We want to find the biaxial strain in the (11-20) plane at which ZnCdSeS (P3m1) has a volume per atom of 24.6 Å³, with a tolerance of 0.1 Å³. To do this, we run MACE-MPA-0 calculations in MACE 0.3.16 at several settings. The calculations can only be run at the following settings: -1.5, 0, +1.5 and +3 %.

At 0 %, the starting point, the calculation yields 25.0 Å³. The result so far is too high. Since stretching a crystal usually gives it more volume, the next setting should lie on the side that corrects this, so we ran -1.5 %, which gave 24.6 Å³. This meets the target within the tolerance, and the search stops here. All together, two runs were made.